**Adjusting the strain along [010] under uniaxial stress to reach a set band gap in Ga3AlN4 (Amm2)**

We sought the strain along [010] under uniaxial stress at which the band gap of Ga3AlN4 (Amm2) reaches 2.554 eV to within 0.007 eV, using r2SCAN calculations in VASP 6.6.1. Runs are available at -1, 0, +1 and +2 % and at no other settings.

We began at 0 %, which yielded 2.656 eV. The value is too high, and one point alone does not indicate the direction of the trend. A second run at +1 % gave 2.605 eV. A linear estimate based on the last two runs places the target near +2.0 %. We therefore calculated at +2 %, the closest available setting, and obtained 2.555 eV. The result is within the tolerance, and no further runs were needed. In total the search took three runs.

The following table gathers every run mentioned in this section, arranged in the order in which each was made.

| strain (%) | band gap (eV) |
|---|---|
| 0 | 2.656 |
| 1 | 2.605 |
| 2 | 2.555 |